**A crystal with the wanted effective electron mass among crystals that contain sulfur**

The question is which of 10 crystals that contain sulfur has an effective electron mass of 0.662 mₑ, within 0.020 mₑ. I calculate the effective electron mass with PBE+D3(BJ) in VASP 6.6.1, one candidate at a time. The minimum direct gap of each candidate is known from earlier calculations and appears in the table below.

```
candidate	minimum direct gap (eV)
Al3Ga5S8 (P3m1)	2.032
HfSeS (P2_1/m)	0.739
In4Se3S (Pm)	0.380
GeSnSeS3 (P3m1)	0.800
Y3InSe3S3 (R3m)	1.762
In4SeS3 (P3m1)	0.668
Sb2SeSI2 (Pmc2_1)	1.419
HfSeS (Pm)	0.389
Zr2HfSeS5 (P3m1)	0.997
GaInS2 (Pm)	1.047
```

The choice follows a trend from earlier results for crystals that contain sulfur: a larger minimum direct gap mostly comes with a larger effective electron mass.

My first calculation is for In4Se3S and gives 0.079 mₑ. That is too low, so I take a crystal with a larger minimum direct gap next: Y3InSe3S3, whose minimum direct gap is 1.762 eV. It gives 0.613 mₑ. The linear estimate from the last two results points to a minimum direct gap of about 1.889 eV. Al3Ga5S8 is nearest among those left, with 2.032 eV, and comes out at 0.669 mₑ. This meets the target 0.662 mₑ within the tolerance, and the search ends with this crystal.